**Adjusting biaxial strain in the (0001) plane to set the mean nearest-neighbour distance of ZrTiN2 (P-6m2)**

Target: a mean nearest-neighbour distance of 2.1485 Å (tolerance 0.0020 Å) for ZrTiN2 (P-6m2), adjusted through the biaxial strain in the (0001) plane. Method: LDA, CP2K. The computed settings are restricted to -1.5, -0.75, 0, +0.75 and +1.5 %.

The initial calculation at 0 % yields 2.1581 Å. The value obtained so far is too high, and stretching a crystal usually moves its atoms apart. The search therefore moved to -0.75 %, where the result is 2.1497 Å. This meets the target within the tolerance, so the search terminates.